**Finding the biaxial strain in the (001) plane that gives TaCuS3 (Pnma) a chosen volume per atom**

The aim here is to find the biaxial strain in the (001) plane at which the volume per atom of TaCuS3 (Pnma) reaches 19.35 Å³, to within 0.02 Å³. This was done with calculations using PBEsol in VASP. Because the available runs cover just 0, +0.5, +1 and +1.5 %, the question can only be answered to the resolution of these settings.

At 0 %, the first calculation gives 19.02 Å³. It is known that stretching a crystal usually gives it more volume. As the result up to this point was too low, this pointed towards +0.5 %, which gave 19.13 Å³. A linear estimate based on the last two runs gives about +1.50 %. The nearest available setting is +1.5 %, and there the result is 19.36 Å³. This is close enough to 19.35 Å³ to meet the tolerance, and so the search ended.